## Which of the crystals that contain zinc has the wanted elastic constant C11

The search covers 9 crystals that contain zinc, looking for an elastic constant C11 of 216.6 GPa give or take 6.0 GPa. Each candidate is calculated in turn, with PBEsol+D3 in SIESTA 5.4.2.

From earlier calculations, the candidates have the following values of volume per atom.

| candidate | structure | volume per atom (Å³) |
|---|---|---|
| ZnIn2SnO6 | R3 | 12.1 |
| Mg2Zn3O5 | R3m | 11.8 |
| CdZnS2 | R3m | 21.6 |
| LiZnP | half-Heusler | 15.0 |
| ZnS | wurtzite | 18.7 |
| LiZnAs | half-Heusler | 16.5 |
| Zn4TeSe3 | P-43m | 23.6 |
| ZnIn2O4 | spinel | 12.7 |
| ZnGa2O4 | spinel | 10.4 |

In earlier results for crystals that contain zinc, the elastic constant C11 was mostly lower where the volume per atom was larger. This rule, limited to crystals that contain zinc, informs the selection.

The search starts with ZnGa2O4, whose elastic constant C11 comes out at 265.0 GPa. Above the target, so the search moves to a larger volume per atom. ZnIn2O4, with 12.7 Å³, gives 218.4 GPa. This is the crystal that was looked for, so the search ends here.